Which pressure brings the minimum optical phonon frequency of CaMgC2O6 (R-3) to 126.28 cm⁻¹, within 1.00 cm⁻¹? The answer is sought with PBEsol in VASP. Calculations are available only at the following settings: 0, 3, 6 and 9 GPa.

At 0 GPa, the result is 150.76 cm⁻¹.

Starting at an extreme setting gave a value above the target. The remaining candidates therefore all lie on one side, and 6 GPa is tried next. The result is 134.86 cm⁻¹.

The linear estimate from the last two runs is about 9.2 GPa. We take 9 GPa, the nearest setting available, and obtain 126.33 cm⁻¹.

That falls within the tolerance, which ends the search. It took three runs in total.